# Adjusting the biaxial strain in the (001) plane to set the strain normal to the plane of TaNb4N5 (Cm)

For TaNb4N5 (Cm), the aim was to find the biaxial strain in the (001) plane at which the strain normal to the plane came to 2.1 %, to within 0.2 %. This was done by calculations with PBEsol, using VASP 6.6.1. Only the settings -3, -1.5, +1.5 and +3 % were open to calculation.

The search began at +1.5 %, where the value came out at -0.9 %. The value obtained so far was too low. Since a crystal that is stretched in a plane usually gets thinner across it, the next run used -1.5 %, which gave 1.0 %. The last two runs, joined by a straight line, pointed to about -3.2 %. The next run was therefore made at -3 %, the nearest setting available, and gave 2.0 %. It fell within the tolerance, so the search stopped at this point.